The question is which of 9 crystals of space group I-4 has an effective electron mass of 0.07 mₑ, within 0.01 mₑ. I calculated the effective electron mass for one candidate at a time, with PBE in CP2K 2026.2.

Each candidate's minimum direct gap is known from earlier calculations, as follows:

```
candidate	minimum direct gap (eV)
LiCdAsO4	3.010
Li2AlInS4	2.787
ZnHgSiTe4	1.225
GaInHgTe4	0.700
Ti5SiN8	1.251
Li2AlInSe4	2.053
Li2AlInTe4	1.724
GaAuGeSe4	0.498
ZnHgSiSe4	1.371
```

The choice was guided by earlier results for crystals of space group I-4. In those, a larger minimum direct gap mostly came with a larger effective electron mass. I started with Li2AlInTe4, which gives 0.21 mₑ. Too high, so I picked ZnHgSiSe4, whose minimum direct gap is smaller at 1.371 eV. Its result is 0.15 mₑ. A straight line through the last two points suggests a minimum direct gap of about 0.900 eV. So I took GaInHgTe4, at 0.700 eV, the closest remaining match. That gives 0.09 mₑ. The result is above the target. I moved to a crystal with a smaller minimum direct gap, GaAuGeSe4 with 0.498 eV. It comes out at 0.08 mₑ. That settles it, after four runs in total.